We search 9 crystals that contain phosphorus for a volume per atom of 22.4 Å³, with a tolerance of 0.6 Å³, calculating one candidate at a time with r2SCAN in the unnamed code.

Each candidate is listed below together with its mean atomic mass, which is known in advance.

| candidate | structure | mean atomic mass (u) |
|---|---|---|
| Ba2Sr2P2O | I4/mmm | 75.4 |
| Ga2InP3 | I-4m2 | 57.9 |
| TiP | NiAs type | 39.4 |
| Ga3InAs2P2 | P3m1 | 67.0 |
| Ag3PO4 | R3c | 52.3 |
| Mg4Cu4AsP3 | P-43m | 43.3 |
| GePN3 | Amm2 | 29.1 |
| In3Sb2P | Pmm2 | 103.2 |
| ScGaP2O8 | P-4 | 25.4 |

In earlier results for crystals that contain phosphorus, crystals with a higher mean atomic mass have usually had a larger volume per atom. The search makes use of this trend. The first candidate is Ba2Sr2P2O, whose volume per atom comes out at 28.5 Å³. To bring the value down, we pick a crystal with a lower mean atomic mass: Ag3PO4, at 52.3 u. This gives 13.7 Å³. A straight line through the last two results puts the target at a mean atomic mass of about 65.9 u. Of the remaining candidates, Ga3InAs2P2 comes nearest (67.0 u), and it gives 22.8 Å³. As this falls within the tolerance, the search ends with this crystal, after three runs in total.